Setting the strain along [010] under uniaxial stress to reach a chosen transverse strain in In2ICl (Amm2)

This section looks at the transverse strain of In2ICl (Amm2). We look for the strain along [010] under uniaxial stress where it equals -0.56 %, within 0.06 %. All runs use rev-vdW-DF2 in VASP. The runs are limited to -1.5, -0.75, +0.75 and +1.5 %.

The first result, at -1.5 %, is 0.61 %.

It is known that a crystal that is stretched in one direction usually shrinks across it. The current value is too high, so the next setting was +0.75 %. This run gave -0.29 %.

Fitting a straight line to the last two runs, we expect the target at about +1.43 %. We run at +1.5 %, as close as we can get. The result is -0.57 %.

This is within the tolerance of the target, so the search ends.